The question here is at which biaxial strain in the (11-20) plane the minimum optical phonon frequency of Li (hcp) reaches 104 cm⁻¹, within 2 cm⁻¹. I answer it with calculations using PBEsol in Quantum ESPRESSO. For reference, the settings that can be run are 0, +1.2, +2.4 and +3.6 %. Values in between cannot be computed directly.

Starting at 0 %, the calculation gives 126 cm⁻¹. The starting point was the extreme setting, and the value it produced was too high. Because no setting lies further out, the remaining candidates are all on one side. Running +1.2 % gives 114 cm⁻¹. A linear estimate from the last two points puts the target near +2.2 %. I run at +2.4 %, the closest setting, and get 104 cm⁻¹. That is close enough to the target of 104 cm⁻¹, and the search stops after three runs.